Among 14 crystals of space group Fm-3m that contain oxygen, one with a lattice parameter a of 8.00 Å, within 0.02 Å, is to be found. Candidates are calculated one at a time with PBEsol in Quantum ESPRESSO.

Each candidate's mean atomic mass is known from the start. The values are as follows.

| candidate | mean atomic mass (u) |
|---|---|
| TiTaGe2O6 | 47.01 |
| Ba2ScRuO6 | 51.67 |
| BaSrHf2O6 | 67.79 |
| LaPb2PO6 | 68.03 |
| Ba2ZrTaO6 | 64.28 |
| Sr2LiReO6 | 46.44 |
| Ca2ScRuO6 | 32.22 |
| La2AlRuO6 | 50.19 |
| La2AlBiO6 | 60.98 |
| Sr2ScRuO6 | 41.73 |
| Ca2NiMoO6 | 33.08 |
| Ba2TiMoO6 | 51.45 |
| BaLaFe2O6 | 48.39 |
| Sr2VGaO6 | 39.19 |

Among crystals of space group Fm-3m that contain oxygen, a higher mean atomic mass has mostly gone with a larger lattice parameter a in earlier results. The choice is guided by this.

The search starts with Sr2VGaO6, for which a lattice parameter a of 7.66 Å is obtained. Since the last value falls short of the target, a candidate with a higher mean atomic mass is chosen. La2AlBiO6 (60.98 u) gives 8.15 Å. A straight line through the last two points meets the target at a mean atomic mass of about 54.31 u. Ba2ScRuO6 is taken as nearest, at 51.67 u, and gives 8.10 Å. To bring the result down, Sr2LiReO6 is calculated next, with a lower mean atomic mass of 46.44 u. It gives 7.80 Å. A linear estimate from the last two results places the target near a mean atomic mass of 49.93 u. The closest remaining candidate, La2AlRuO6 at 50.19 u, gives 7.69 Å. The rule of thumb fails for La2AlRuO6: its result lies further from the target. The mean atomic mass therefore does not decide alone. More candidates follow. To bring the result up, Ba2TiMoO6 is calculated next, with a higher mean atomic mass of 51.45 u. It gives 7.99 Å. This crystal matches the target, so the search is stopped. Total: six runs.